One of 11 crystals that contain iron is wanted whose mean nearest-neighbour distance is 2.454 Å within 0.020 Å. The mean nearest-neighbour distance comes from PBE runs in GPAW, one crystal per run. The table gives the known mean atomic mass of every candidate.

```
candidate  structure  mean atomic mass (u)
Fe4C           Pm-3m                    47
MnFeNi2         C2/m                    57
MnFeNi6       P4/mmm                    58
FeNiN         P4/mmm                    43
FeCo         WC type                    57
CrFeTe2         Imm2                    91
In2FeS4       spinel                    59
FeP2            Pnnm                    39
Sr2FeH6        Fm-3m                    26
MnFe2Co         P4mm                    56
FeCoCuAu        Pmm2                    94
```

Earlier results for crystals that contain iron show that those with a higher mean atomic mass mostly have a larger mean nearest-neighbour distance. This guides the choice of candidates.

First run: FeCo, giving 2.506 Å. Since that is too high, MnFe2Co, with a lower mean atomic mass of 56 u, is next. Result: 2.448 Å. This crystal is the one sought, and the search ends here.